Looking through crystals that contain niobium for the right band gap

To find which of 15 crystals that contain niobium reaches a band gap of 4.348 eV (within 0.200 eV), I calculated candidates one after the other using PBE0 in VASP. The crystal structures were relaxed with PBEsol before these calculations. Each candidate's mean atomic mass was known in advance:

```
candidate     structure  mean atomic mass (u)
LaScNb2O8           I-4                 41.47
Li2TaNbO6          C2/m                 38.37
Li2TaNbO6            R3                 38.37
NbSn2SbO6          Amm2                 54.81
Cs2TaNbO6         Fm-3m                 63.57
K2TaNbO6          Fm-3m                 44.80
NbGe2SbO6          Amm2                 45.59
Sr3Zr2Nb2O12       R-3m                 43.32
NaLiNb2O6            R3                 31.17
Na2NbAsO6           R32                 30.98
TaNbSb2            Imm2                129.34
ScNbPb2O6          Amm2                 64.83
TaNbTe8            P422                129.47
TaNbO5           Pmc2_1                 50.55
NbPb2SbO6          Amm2                 72.51
```

The guide here was a trend from earlier results for crystals that contain niobium, in which a higher mean atomic mass mostly comes with a smaller band gap.

First up was Li2TaNbO6 (C2/m), with a result of 6.057 eV. To bring the value down, I chose ScNbPb2O6, with a higher mean atomic mass of 64.83 u, and it gave 4.471 eV. That matches the target of 4.348 eV, so the search among the crystals ended here after two runs.